At which thickness of a film with (110) faces does the minimum direct gap of PbTe (rock salt) reach 0.70 eV, within 0.02 eV? This is answered here by calculations with LDA in GPAW. For reference, the available settings are 4.5, 9, 13.5 and 18.1 Å, and no others.

At 18.1 Å, the first calculation yields 0.62 eV. Since the first run already used the outermost setting and fell short, only one side of the range is left to try. With 13.5 Å, the value comes out at 0.70 eV. The value is now close enough to 0.70 eV, and the search ends after two runs.